### Target mean nearest-neighbour distance of NaCu4S4 (P-3m1) reached through the share of S replaced by Se

At which share of S replaced by Se does the mean nearest-neighbour distance of NaCu4S4 (P-3m1) come to 2.4089 Å, within 0.0080 Å? This is determined with r2SCAN in GPAW 26.7.0. No settings other than 0, 25, 50, 75 and 100 % were considered in the runs.

The search is started at 0 %, which gives 2.2961 Å. Since the value at the extreme setting was already too low, the search is limited to the settings on one side. 50 % is tried next and gives 2.3672 Å.

Linear estimation from the last two results gives about 79 %. At 75 %, the nearest setting available, 2.4105 Å is obtained. The target is thus met within the tolerance after three runs.